### Picking a crystal by its density from crystals of space group Pnnm

Using HSE06 in the unnamed plane-wave code, I calculate the density of 9 crystals of space group Pnnm one by one until one comes to 5.60 g/cm³, within 0.30 g/cm³.

I list the known mean atomic mass for each candidate here.

| candidate | mean atomic mass (u) |
|---|---|
| Hf2CN | 95.75 |
| Bi2SO2 | 96.40 |
| Ta2C | 124.64 |
| Ti2CN | 30.44 |
| PtSn2 | 144.17 |
| PtSi2 | 83.75 |
| Rh2B | 72.21 |
| Mo2C | 67.97 |
| Zr2CN | 52.12 |

To pick candidates, I rely on what earlier results show for crystals of space group Pnnm: those with a higher mean atomic mass mostly have a higher density. Starting with Rh2B, I find 10.24 g/cm³. I need a lower value, so I go to a crystal with a lower mean atomic mass. For Ti2CN, with 30.44 u, I get 5.22 g/cm³. Since the value is too low, I move to Zr2CN, whose mean atomic mass is higher at 52.12 u. The result is 6.98 g/cm³. At this point I have to report that the search found nothing. From the rule I followed and the results collected, the mean atomic mass of the wanted crystal should lie between 30.44 u and 52.12 u. No candidate still on my list has a mean atomic mass in that range. For comparison, the closest result was Ti2CN's, 5.22 g/cm³.